**Exercise: matching a formation energy within a set of crystals that contain lead**

Among 12 crystals that contain lead, we search for one with a formation energy of -0.430 eV/atom within 0.100 eV/atom, calculating each candidate separately with PBEsol in GPAW 26.7.0. The volume per atom of each candidate is known from earlier calculations and is listed in the table below.

```
candidate  structure  volume per atom (Å³)
HgPbTeS       P4/mmm                26.824
PbBiP12          P-1                18.331
PbTeO3        P2_1/m                17.025
HfAl2PbO6      I-42m                10.333
PbSbAsO6        P312                13.691
SrGe2PbO6     P4/mmm                11.230
YAlPb           Cmcm                24.061
PbSe2O5       P2_1/c                15.454
Pb4SeS3         Pmmm                26.288
Pb3TeSe2        P2/m                29.943
HfTiPb2O6       I4mm                13.198
MgCd2Pb     P6_3/mmc                25.832
```

Here we rely on earlier results for crystals that contain lead, in which a larger volume per atom mostly goes together with a higher formation energy. Starting with PbSbAsO6, the calculation gives a formation energy of -1.385 eV/atom. Too low, then. Next is YAlPb, whose volume per atom of 24.061 Å³ is larger, and it yields -0.404 eV/atom. That result matches the target of -0.430 eV/atom, and the search stops after two runs.